# Search over biaxial strain in the (001) plane for a target minimum direct gap of Ba2LaAg5S6 (C2/m)

This section determines the biaxial strain in the (001) plane for which Ba2LaAg5S6 (C2/m) has a minimum direct gap of 1.303 eV, with a tolerance of 0.020 eV. The calculations were done with SIESTA 5.4.2 at the PBEsol level. Settings other than -2.4, -1.2, 0, +1.2 and +2.4 % cannot be run.

The first run, at 0 %, gives 1.387 eV. The value is too high, and the direction of change is not yet known, so a second run is made at -1.2 %, giving 1.301 eV.

This is within the tolerance, and the search ends. For exactly 1.303 eV, interpolation between the runs gives a setting of about -1.17 %.